The task is to find, among 11 crystals of space group R-3m, one with a Debye temperature of 204.36 K, give or take 20.00 K. Each candidate is calculated in turn with PET-MAD-S 1.6 in UPET.

Earlier calculations already give the volume per atom of each candidate. The table below lists them.

| candidate | volume per atom (Å³) |
|---|---|
| YGaN2 | 11.93 |
| Al2CS | 11.93 |
| CdPbSe2 | 26.06 |
| Hf2Ti3C5 | 11.15 |
| Hf8C5 | 15.16 |
| Hf5SiN8 | 12.31 |
| Pb2BrN | 24.03 |
| Zr2Hf2AsC3 | 14.45 |
| Sc4GaN5 | 10.87 |
| Zn2Cu3 | 12.45 |
| Rb4ZnP2 | 38.29 |

Past calculations on crystals of space group R-3m point to a trend. A larger volume per atom mostly comes with a lower Debye temperature. This guides the choice of candidates. The first candidate is Al2CS. Its Debye temperature comes out at 842.30 K. This is above the target. A candidate with a larger volume per atom should help, and Rb4ZnP2 has one, at 38.29 Å³. Its result is 150.23 K. The result is too low. The next pick is CdPbSe2, with a smaller volume per atom of 26.06 Å³. It returns 198.60 K. This crystal is the one the search was looking for.